For ZrTiO4 (Cmmm), we search for the biaxial strain in the (001) plane that gives a volume per atom of 11.331 Å³, within 0.030 Å³, using PET-MAD-S 1.6 as implemented in UPET. We compute this quantity only at -2, -1, 0, +1 and +2 %.

The first run, at 0 %, gives 11.618 Å³. The value so far is too high. Since stretching a crystal usually gives it more volume, the next run uses −1 %, which gives 11.464 Å³.

A straight line through the last two runs reaches the target at about −1.9 %. The nearest available setting, −2 %, gives 11.315 Å³. This run satisfies the tolerance and completes the search.